At which biaxial strain in the (11-20) plane does the mean nearest-neighbour distance of Cs4PbCl6 (R-3c) reach 3.143 Å, within 0.001 Å? Calculations with PBE in GPAW 26.7.0 answer this. Runs are possible only at -2.4, -1.6, -0.8 and 0 %.

First run: -2.4 %, giving 3.134 Å. So far the result is too low. Because stretching a crystal usually moves its atoms apart, the search turns to -1.6 %. The run there gives 3.143 Å. This falls within the tolerance, so the search for 3.143 Å ends with two runs.